The task is to find an elastic constant C13 of 13.39 GPa, within 3.00 GPa, among 11 crystals that contain beryllium. Candidates are calculated one at a time using PBEsol in VASP. Below is the volume per atom of each candidate, as obtained in earlier calculations.

```
candidate  structure  volume per atom (Å³)
CaBe2N2        P-3m1                 9.026
NaBeBi      P6_3/mmc                24.244
Be3CdSeS3       P3m1                17.213
MgBeO2          P3m1                 9.425
Be2GaCuS4      I-42m                16.148
Be5CdTe6        P31m                23.783
Be3CdSeS3        R3m                17.127
BeCd3SeS3        R3m                22.854
BeO         wurtzite                 6.889
ZrBeSi      P6_3/mmc                14.254
Be2AlCuS4      I-42m                16.082
```

Candidates are chosen using a trend seen in earlier results for crystals that contain beryllium. Those with a larger volume per atom mostly show a lower elastic constant C13.

First, BeO: the result is 89.38 GPa. The result exceeds the target. We move to a larger volume per atom and take BeCd3SeS3 (22.854 Å³), which yields 45.92 GPa. Too high. The next choice is NaBeBi, whose volume per atom of 24.244 Å³ is larger, and its result is 7.97 GPa. A linear estimate from the last two results gives a volume per atom of about 24.045 Å³. The closest remaining candidate is Be5CdTe6, at 23.783 Å³, which yields 25.72 GPa. Status: no match found. The rule guiding the search, together with the results so far, puts the required volume per atom between 23.783 Å³ and 24.244 Å³. None of the candidates not yet computed lies there. Closest result: NaBeBi, with 7.97 GPa.